Screening crystals of space group P1 by formation energy

The aim is to find, among 12 crystals of space group P1, a crystal whose formation energy is -0.98 eV/atom within 0.07 eV/atom. We use r2SCAN in the unnamed plane-wave code and calculate one candidate at a time.

Each candidate's mean atomic mass is available in advance, as listed below.

<table>
<tr><th>candidate</th><th>mean atomic mass (u)</th></tr>
<tr><td>Si8Ge2SnC</td><td>42</td></tr>
<tr><td>Ag2H6SeSO10</td><td>25</td></tr>
<tr><td>Al2GaInN4</td><td>37</td></tr>
<tr><td>Al8Ag3Au4Pt</td><td>95</td></tr>
<tr><td>Li8SeS3O16</td><td>17</td></tr>
<tr><td>PdPt3Te7Se</td><td>139</td></tr>
<tr><td>Al2GaIn3P6</td><td>54</td></tr>
<tr><td>Ba4Se3S5</td><td>79</td></tr>
<tr><td>Ge3Se4O2</td><td>63</td></tr>
<tr><td>BeCu2GeTeSe3</td><td>72</td></tr>
<tr><td>PtSi3P2</td><td>57</td></tr>
<tr><td>SiO2</td><td>20</td></tr>
</table>

The choice is guided by a trend seen in earlier results for crystals of space group P1: a higher mean atomic mass mostly means a higher formation energy.

First we calculate Ge3Se4O2 and obtain -0.65 eV/atom. We need a lower value, so we choose Al2GaIn3P6 with its lower mean atomic mass of 54 u. It gives -0.51 eV/atom. With Al2GaIn3P6, we moved away from the target, which the rule of thumb did not predict. The mean atomic mass alone does not decide the outcome. The search continues. Since the value is too high, we move to Al2GaInN4, which has a lower mean atomic mass (37 u). The result is -0.95 eV/atom. This crystal is the one we were looking for.